Searching crystals of space group F-43m for one with a wanted formation energy

You wanted to know which of the 11 crystals of space group F-43m has a formation energy of -2.838 eV/atom, within 0.100 eV/atom. Since the formation energy has to be calculated for one candidate at a time, I ran them one after another with PBE in VASP 6.6.1.

Below is a table of the candidates with their mean atomic mass, known in advance.

| candidate | mean atomic mass (u) |
|---|---|
| TaRuGePbO6 | 65.8 |
| KNaTaNbO6 | 43.2 |
| Pr3HoAlFe | 111.7 |
| HgCdTe2 | 142.1 |
| MgMnRh4O8 | 44.2 |
| ZnIn4HgO8 | 60.9 |
| Li4MnF7 | 18.0 |
| GeSnPb8C6 | 120.1 |
| Mn4Fe18MoB6 | 47.8 |
| LaLuCrGa6 | 87.1 |
| GeSn14C | 109.2 |

The choice was guided by earlier results for crystals of space group F-43m, where those with a higher mean atomic mass mostly also have a higher formation energy. The first candidate was Pr3HoAlFe, with a formation energy of -0.093 eV/atom. Being too high, the result pointed to a crystal with a lower mean atomic mass. That was KNaTaNbO6, at 43.2 u, with a result of -2.597 eV/atom. Since the result was above the target, I moved to Li4MnF7, with a lower mean atomic mass of 18.0 u, and got -2.777 eV/atom. That makes this crystal the one being looked for, and the search stops here.